## Finding the strain along [100] under uniaxial stress that gives YAsO4 (I4_1/amd) the wanted volume per atom

I want to find the strain along [100] under uniaxial stress at which the volume per atom of YAsO4 (I4_1/amd) reaches 12.94 Å³, within 0.01 Å³, using PET-MAD-S 1.6+D3(BJ) calculations in UPET 0.3.1. For this, I am restricted to runs at -0.8, 0, +0.8 and +1.6 %.

First setting tried: 0 %. Result: 13.01 Å³. Result is too high. From physics, stretching a crystal usually gives it more volume. Next I ran -0.8 %, and it gave 12.94 Å³. Close enough to 12.94 Å³. Search done.